The task is to find the biaxial strain in the (100) plane that brings the mean nearest-neighbour distance of Ni2AsP (C2/m) to 2.306 Å, within 0.001 Å. Each run is a calculation with PBEsol in the unnamed code. Only the settings 0, +0.8, +1.6 and +2.4 % are available for the calculations.

We begin at 0 %. The result is 2.290 Å.

Physics helps here: stretching a crystal usually moves its atoms apart. The current value is too low. So we move to +1.6 %. Its result is 2.300 Å.

From the last two points, a straight line predicts the target at roughly +2.56 %. We choose +2.4 %, which is closest. The result is 2.306 Å.

This is within the tolerance. The search ends here.